**Finding the strain along [0001] under uniaxial stress that gives MoN (P6_3mc) a desired volume per atom**

This section seeks the strain along [0001] under uniaxial stress at which MoN (P6_3mc) attains a volume per atom of 9.845 Å³, to within 0.010 Å³, using PBEsol as implemented in SIESTA 5.4.2. Calculations are available only at -3, -1.5, 0, +1.5 and +3 %, so the answer can be given only in terms of these settings.

The first setting tried is 0 %, which gives 9.906 Å³. The present value is too high. Given that stretching a crystal usually gives it more volume, the appropriate step is towards −1.5 %, and the run at that setting returned 9.852 Å³. No further calculation is required, as this result already lies within the tolerance.